This section searches for the pressure that brings the minimum optical phonon frequency of CO2 (Cmce) to 61.9 cm⁻¹, within 0.9 cm⁻¹. All runs use rVV10 in the unnamed code. Only the settings 0, 0.5, 1 and 2 GPa are open to us for calculations.

At 2 GPa, our first run yields 74.2 cm⁻¹. I start at one end of the range, and the result is too high. This leaves settings on one side only. With 1 GPa, the value becomes 66.3 cm⁻¹.

Drawing a straight line through the last two results, we place the target at about 0.44 GPa. At 0.5 GPa, the nearest setting we can use, the result is 61.9 cm⁻¹. We reach the target at 0.5 GPa, with a result of 61.9 cm⁻¹, after three runs.

To keep track of the steps, the table below sets out every run in the order in which it happens.

\begin{tabular}{lr}
\hline
pressure (GPa) & min. optical phonon at Γ (cm⁻¹) \\
\hline
2 & 74.2 \\
1 & 66.3 \\
0.5 & 61.9 \\
\hline
\end{tabular}